The task is to find the biaxial strain in the (0001) plane at which Si9SnC2 (P3) has a volume per atom of 17.810 Å³, to within 0.050 Å³. The volume per atom is calculated with GFN1-xTB in tblite 0.8.0. Runs are possible at -2, -1, 0, +1 and +2 % and at no other setting.

We start at −1 %. The result is 17.946 Å³. The value so far is too high. Since stretching a crystal usually gives it more volume, the next setting to try is −2 %, which gives 17.694 Å³. The search ends without a match. The results for −2 % and −1 %, which sit next to each other among the available settings, lie on either side of 17.810 Å³, and neither is within the tolerance. The best of them is −2 % with 17.694 Å³. A straight line between them meets the target near −1.5 %.